It is asked at which share of Sn replaced by In the volume per atom of Ag7Au2Sn3 (Amm2) reaches 19.513 Å³, within 0.030 Å³. The question is answered by calculations with PET-MAD-S 1.6 in UPET 0.3.1. The settings open to calculation are restricted to 0, 33.3, 66.7 and 100 %.

A first calculation is made at 33.3 %, giving 19.329 Å³. Because the value is too low and the direction of the required change is not yet known, a second calculation is performed at 0 %. The result is 19.509 Å³. The search therefore ends at 0 %, whose value of 19.509 Å³ satisfies the target of 19.513 Å³.